The aim is to find the share of Ag replaced by Cd at which InAg3 (Cu3Au type) has a volume per atom of 22.997 Å³, to within 0.200 Å³. Calculations were performed with SevenNet-0 using SevenNet. Results exist for the settings 0, 16.7, 50 and 83.3 % only. Intermediate settings were not computed.

At 16.7 %, the initial calculation yields 19.490 Å³. This is below the target. Since one run does not show which direction to take, a second run is made at 83.3 %, giving 23.040 Å³. This is within the tolerance, and the search ends here. An interpolation between the runs places the exact value of 22.997 Å³ near 82.5 %.